Among 11 crystals that contain sulfur, we look for a minimum direct gap of 3.265 eV. Anything within 0.090 eV will do. The minimum direct gap comes from PBE0@PBE calculations in GPAW 26.7.0, done for one candidate after another. All structures had already been relaxed with PBE. The calculations here used those structures.

The table below lists the mean atomic mass of each candidate. These values are already known.

```
candidate	mean atomic mass (u)
Na2SO (P31m)	23.51
Ca2SeS (P-6m2)	47.80
SnS (Pnma)	75.38
MgAl2S4 (spinel)	29.50
Pb6SeS5 (C2/m)	123.54
ZnCdSeS (Pmm2)	72.21
CaHfSO2 (P4/mmm)	56.53
Y3BePS4 (P-43m)	48.33
Zn2SeS (Pmc2_1)	60.45
Ge2SnS3 (Cm)	60.02
Na2Bi2TeS3 (Cm)	85.97
```

Here a rule from crystals that contain sulfur helps. As the mean atomic mass goes up, the minimum direct gap mostly goes down in these crystals. We choose accordingly.

Candidate one is ZnCdSeS, with a result of 2.506 eV. With the result below the target, the search moved to CaHfSO2, whose mean atomic mass is lower at 56.53 u, and obtained 4.936 eV. Fit a straight line to the last two points. The target falls at a mean atomic mass of roughly 67.31 u. We pick Zn2SeS (60.45 u), the nearest one left. We get 3.342 eV. So this is the crystal that matches the target of 3.265 eV. The search ends.